# In-plane stress of ScInO3 (P6_3/mmc) as a function of biaxial strain in the (10-10) plane

Calculations with CHGNet 0.3.0 in the chgnet package are used to find the biaxial strain in the (10-10) plane at which the in-plane stress of ScInO3 (P6_3/mmc) comes to -5.781 GPa, allowing a deviation of 0.500 GPa. It should be understood that results can be obtained solely at -3, -1.5, +1.5 and +3 %.

The initial run is made at +3 %. It gives 4.702 GPa. At this stage the result is too high. It is known that more stretching needs more tensile stress, and the search therefore moves to -1.5 %, where the value is -2.652 GPa. According to a straight line through the last two points, the target lies at about -3.4 %. Of the available settings, -3 % is nearest. It yields -5.820 GPa. This result agrees with the target of -5.781 GPa within the tolerance, and the search ends after three runs.